Here we look for a crystal among 13 crystals of space group R3m that contain carbon with a density of states near the Fermi level of 0.289 states/eV per atom, within 0.020 states/eV per atom, calculating the density of states near the Fermi level with rev-vdW-DF2 in Quantum ESPRESSO candidate by candidate. The table below gives the known mean atomic mass for each candidate.

```
candidate,mean atomic mass (u)
ZnTe2C,83.15
Si5SnC4,30.72
In4GeC2,79.42
GeSn2C2,66.81
SiSnC2,42.70
GePb4C3,117.18
ZrBeTeC,59.96
CdTe2C,94.91
HgTe2C,116.95
SiGe6C3,49.99
Ge2C3,36.26
Si4GeC5,24.50
SiGe2C,46.34
```

The choice here is guided by earlier results for crystals of space group R3m that contain carbon, where a higher mean atomic mass has mostly come with a higher density of states near the Fermi level.

A first calculation for ZrBeTeC yields a density of states near the Fermi level of 0.708 states/eV per atom. Since the result is above the target, a crystal with a lower mean atomic mass comes next. Si4GeC5, at 24.50 u, gives 0.167 states/eV per atom. A linear estimate from the last two results points to a mean atomic mass of about 32.50 u. Si5SnC4, at 30.72 u, is the nearest of those left, and its result is 0.201 states/eV per atom. A straight line through the last two results puts the target at a mean atomic mass of about 46.82 u. Of the candidates left, SiGe2C comes nearest, at 46.34 u, and gives 0.297 states/eV per atom. So this is the crystal in question, and the search stops after four runs.